We look for a crystal with a band gap of 2.927 eV, give or take 0.100 eV, among 14 crystals of space group Cm. The band gap is computed for one candidate after another, with PBE in ABINIT 10.8.3.

Earlier calculations give the formation energy of each candidate, listed below.

| candidate | formation energy (eV/atom) |
|---|---|
| Al5Ga3As7P | −0.4476 |
| Sc2SiGeO7 | −2.8169 |
| AlGaInSb3 | −0.1295 |
| Al2Ga4SbPN4 | −0.3205 |
| Zr2TiPb3O9 | −2.3920 |
| YNb | 0.2954 |
| Al3Ga4InN8 | −0.7053 |
| Mg2Hg2TeSe3 | −0.6560 |
| Mg2Cd2TeSe3 | −0.8596 |
| In5BN6 | 0.1421 |
| Mg2Zn2TeSe3 | −0.8825 |
| Al2Ga2GeO8 | −2.2085 |
| Ge4SN4O | −0.3156 |
| Mg6Sb3As | −0.4202 |

Earlier results for crystals of space group Cm show that those with a higher formation energy mostly have a smaller band gap, which helps choose where to look next.

The search begins with Ge4SN4O. Its band gap is 2.250 eV. That is too low, so a crystal with a lower formation energy is next: Mg2Cd2TeSe3, whose formation energy is −0.8596 eV/atom. It gives 1.018 eV. With Mg2Cd2TeSe3, the result went the wrong way despite the rule of thumb. The formation energy is not the whole story, but we continue. The next candidate, Al2Ga2GeO8, has a lower formation energy (−2.2085 eV/atom), as the last result was too low. It gives 2.756 eV. A straight line through the last two results puts the target at a formation energy of about −2.3412 eV/atom. Of the candidates left, Zr2TiPb3O9 comes nearest (−2.3920 eV/atom), and it gives 2.903 eV. This crystal meets the requirement, which finishes the search after four runs.